The bulk modulus across crystals that contain silicon: finding a match to a target

Using PET-OMAD-S in UPET, we calculate the bulk modulus of 15 crystals that contain silicon one at a time until one comes to 82 GPa, within 6 GPa. From earlier calculations, the candidates have these values of volume per atom:

```json
[
  {"candidate": "Zn2Cu4SiGeS8", "structure": "C2", "volume per atom (Å³)": 17.86},
  {"candidate": "HfTi3Si2Ge2", "structure": "Pm", "volume per atom (Å³)": 15.64},
  {"candidate": "Mo2Si3Ge", "structure": "Amm2", "volume per atom (Å³)": 13.65},
  {"candidate": "ZrHf3Si4Se2S2", "structure": "I4mm", "volume per atom (Å³)": 17.01},
  {"candidate": "MnSi", "structure": "CsCl type", "volume per atom (Å³)": 10.60},
  {"candidate": "LaIn3Si2", "structure": "P6/mmm", "volume per atom (Å³)": 23.67},
  {"candidate": "Si5Pb3", "structure": "R3m", "volume per atom (Å³)": 26.83},
  {"candidate": "Pd4Si3Ge", "structure": "R3", "volume per atom (Å³)": 14.28},
  {"candidate": "ZrTi2NbSi8", "structure": "Amm2", "volume per atom (Å³)": 14.66},
  {"candidate": "Si2Ge3C", "structure": "Cm", "volume per atom (Å³)": 18.85},
  {"candidate": "TaW2Si3", "structure": "Cm", "volume per atom (Å³)": 14.67},
  {"candidate": "W2MoSi6", "structure": "Immm", "volume per atom (Å³)": 13.34},
  {"candidate": "Si4Ge3Sn3", "structure": "Imm2", "volume per atom (Å³)": 24.82},
  {"candidate": "NbMoSi", "structure": "Fmmm", "volume per atom (Å³)": 15.04},
  {"candidate": "Tl2PdSi2", "structure": "P-3m1", "volume per atom (Å³)": 21.36}
]
```

Among crystals that contain silicon, a larger volume per atom has mostly gone together with a lower bulk modulus in earlier results, and we use this to choose. We start with NbMoSi, whose bulk modulus comes out as 196 GPa. To bring the value down, we pick Si4Ge3Sn3, whose volume per atom of 24.82 Å³ is larger. This yields 62 GPa. A linear estimate based on the last two results suggests a volume per atom of about 23.36 Å³. We therefore calculate LaIn3Si2, whose volume per atom of 23.67 Å³ is the nearest remaining, and find 58 GPa. The result for LaIn3Si2 runs against the guide and away from the target, which shows that the volume per atom alone does not settle the matter. The search continues. To bring the value up, we pick Tl2PdSi2, whose volume per atom of 21.36 Å³ is smaller. This yields 56 GPa. Here the rule of thumb fails, since Tl2PdSi2 moves the result away from the target. We bear in mind that the volume per atom is not all that counts and continue. To bring the value up, we pick Si2Ge3C, whose volume per atom of 18.85 Å³ is smaller. This yields 79 GPa. So this crystal is the answer, matching 82 GPa closely enough.